The question is at which biaxial strain in the (10-10) plane the mean nearest-neighbour distance of MnS (NiAs type) reaches 2.3543 Å, within 0.0020 Å. We answer it with LDA calculations in CP2K. Any run has to use one of -1, -0.5, 0, +0.5 and +1 %. Settings in between are not available.

The first calculation is at 0 %, and it gives 2.3670 Å. The current value is too high, and stretching a crystal usually moves its atoms apart. So the next run uses -0.5 %. The result is 2.3580 Å.

Right direction, too short a step. At -1 %, further on, we get 2.3488 Å. The two neighbouring settings -1 % and -0.5 % give results on either side of 2.3543 Å, and both are outside the tolerance. -0.5 % is the nearer of the two, with 2.3580 Å. If we connect the two results with a straight line, it meets 2.3543 Å at about -0.70 %.